The task is to set the pressure so that the volume per atom of Mg2Si (antifluorite) is 20.08 Å³, give or take 0.09 Å³. We use PBEsol calculations in GPAW. The runs are limited to 0, 1.5, 3, 4.5 and 6 GPa.

We start at 0 GPa. The result is 21.09 Å³. It is known that pressure lowers the volume per atom. The current value is too high, so the next setting was 3 GPa. This run gave 20.09 Å³. This result is within the tolerance. The search took two runs in total.